The target is a mean nearest-neighbour distance of 2.4830 Å for SiGe2Sn (R3m), within 0.0010 Å. The setting to vary is biaxial strain in the (0001) plane. Each run uses MACE-MPA-0 in MACE. The settings at which a calculation may be performed are restricted to 0, +0.8, +1.6 and +2.4 %.

The search begins at 0 %. There the value is 2.4687 Å.

So far the result was too low. It is known that stretching a crystal usually moves its atoms apart. That pointed to +1.6 % as the next setting. The run gave 2.4794 Å.

A linear estimate puts the target near +2.14 %. The nearest setting available is +2.4 %. There the result is 2.4855 Å.

The search ends without a match. +1.6 % and +2.4 % are neighbouring settings. Their results bracket 2.4830 Å. Both miss the tolerance. +2.4 % comes closest, with 2.4855 Å. Linear interpolation puts the target at about +2.07 %.